**Finding the share of Te replaced by S that gives Bi4Sb2Te9 (single layer) the wanted electron affinity**

The task is to find the share of Te replaced by S at which the electron affinity of Bi4Sb2Te9 (single layer) reaches 4.43 eV, within 0.04 eV. We answer this with PBEsol calculations in the unnamed plane-wave code. The available settings are 0, 22.2, 66.7, 88.9 and 100 %. Nothing in between can be computed.

The first setting is 22.2 %, which gives 4.60 eV. Since the value is too high and one run gives no direction, we try 66.7 % next, which gives 4.89 eV. That step went in the wrong direction. Going to the other side, at 0 %, we get 4.41 eV. That falls within the tolerance, so the search is finished. For the record, interpolation between runs gives about 2.3 % for exactly 4.43 eV.